At which pressure does Ag (R-3m) have a density of 10.66 g/cm³, within 0.04 g/cm³? To find out, we run optB88-vdW calculations in CP2K at several settings. Calculations are available only at 0, 2, 4 and 8 GPa, so the answer has to be chosen from among these settings.

We begin at 0 GPa and obtain 9.93 g/cm³. The result up to now is too low. It is known that pressure raises the density, so the setting should be changed in that sense, and we therefore try 2 GPa, obtaining 10.14 g/cm³.

A linear estimate based on the last two runs gives about 7.0 GPa. The nearest possible setting, 8 GPa, yields 10.68 g/cm³. This is within the tolerance, so the search ends here after three runs.

Each run mentioned above appears once in the table that follows, in the order it was done.

| pressure (GPa) | density (g/cm³) |
|---|---|
| 0 | 9.93 |
| 2 | 10.14 |
| 8 | 10.68 |